## Finding the strain along [010] under uniaxial stress at which Sb2SeSI2 (Pmn2_1) reaches a given density

At which strain along [010] under uniaxial stress does Sb2SeSI2 (Pmn2_1) have a density of 5.365 g/cm³, within 0.007 g/cm³? The calculations below, done with MACE-MPA-0+D3(BJ) in MACE, answer this. The setup allows runs at -2.4, -1.2, 0, +1.2 and +2.4 % and at no other settings.

Run one, at 0 %: 5.445 g/cm³.
The value so far is too high. Since stretching a crystal usually lowers its density, the next run was +1.2 %, which gave 5.407 g/cm³.
From a straight line through the last two points, the target falls at about +2.5 %. At +2.4 %, the nearest setting, the result is 5.368 g/cm³.
That is close enough to 5.365 g/cm³, so no further runs are needed.

For reference, the full list of runs, oldest first:

| strain (%) | density (g/cm³) |
|---|---|
| 0 | 5.445 |
| 1.2 | 5.407 |
| 2.4 | 5.368 |